**Search over biaxial strain in the (100) plane for a set volume per atom of SnO2 (rutile)**

Question: at which biaxial strain in the (100) plane does the volume per atom of SnO2 (rutile) reach 12.084 Å³, within 0.010 Å³? Calculations with WC in GPAW are used to find out. Runs can be done only at -0.75, 0, +0.75 and +1.5 %.

First run at 0 %: 12.122 Å³.

Stretching a crystal usually gives it more volume. With the value too high, that points to −0.75 % as the next setting. Result: 12.059 Å³.

Between −0.75 % and 0 % the result passes 12.084 Å³, yet both miss the tolerance. There is no setting in between. Best available: −0.75 %, giving 12.059 Å³. By a straight line between the two, the target would be reached at roughly −0.45 %.